Choice of shear strain between [001] and [110] for a target mean nearest-neighbour distance in MnFeNi9Pt (P4mm)

At what shear strain between [001] and [110] does MnFeNi9Pt (P4mm) have a mean nearest-neighbour distance of 2.450 Å, to within 0.002 Å? I find out with calculations in VASP, using PBEsol. The available settings are limited to 0, +1.5, +3 and +4.5 %. No other settings can be run.

The run at 0 % comes first and gives 2.471 Å.

The first run used a setting at one end of the available range, and its result was too high. Only the settings on one side of it are left, so I run +3 % next. It gives 2.450 Å.

This meets the target of 2.450 Å within the tolerance, so no further run is needed.